## Crystals of four elements with a specified bulk modulus

Problem: which of 8 crystals of four elements has a bulk modulus of 21 GPa within 5 GPa? The bulk modulus is calculated one candidate at a time with MACE-MPA-0+D3(BJ) in MACE 0.3.16. For each candidate, the volume per atom is available from earlier calculations. The values are these:

| candidate | structure | volume per atom (Å³) |
|---|---|---|
| W2Mo2SeS7 | Cm | 18.229 |
| Sc4AlInN6 | C2/m | 10.947 |
| Mg2Ga2Te2S3 | P-3m1 | 23.752 |
| In5SbAs2P2 | Imm2 | 28.559 |
| Sr3ZrTi2O9 | P-3m1 | 12.817 |
| MgZn3Hg2O6 | C2 | 13.815 |
| Cs2Pb2BrCl5 | I4/mmm | 37.570 |
| WMoSeS3 | P3m1 | 18.400 |

For crystals of four elements, earlier results indicate that the bulk modulus is mostly lower where the volume per atom is larger. The search uses this as a guide.

Run 1: Sr3ZrTi2O9, 170 GPa. The value is above the target, which calls for a larger volume per atom. In5SbAs2P2, at 28.559 Å³, gives 58 GPa. The result exceeds the target. The next candidate has a larger volume per atom: Cs2Pb2BrCl5 (37.570 Å³), giving 23 GPa. With this result the crystal matches the target of 21 GPa within the tolerance, and the search stops.